The aim was a mean nearest-neighbour distance of 3.104 Å for Hf (hcp), within 0.002 Å, by adjusting the pressure. All runs were r2SCAN calculations in GPAW. We can run at 0, 1.5, 3 and 4.5 GPa, but not at anything in between or beyond those.

Starting at 0 GPa, I obtained 3.131 Å. So far the value had come out too high. As pressure usually brings the atoms closer together, the sensible next step was 1.5 GPa, and that run gave 3.117 Å. A straight line through the last two runs reaches the target at about 2.9 GPa. The nearest available setting is 3 GPa, which gave 3.104 Å. That falls within the tolerance, so no further runs were needed.